At what biaxial strain in the (010) plane does ZrCu (Cm) attain an in-plane stress of 2.665 GPa, to within 0.300 GPa? Calculations with MACE-MPA-0 in MACE 0.3.16 are used to answer this. Calculations are available only at the following settings: -3, -1.5, +1.5 and +3 %.

Starting at -1.5 %, one obtains -1.786 GPa. So far the value is too low. It is known that more stretching needs more tensile stress. The search therefore moves to +3 %, and the result is 2.683 GPa. This value satisfies the tolerance, and the search therefore ends. Interpolated between the runs, the setting that gives exactly 2.665 GPa lies near +2.98 %.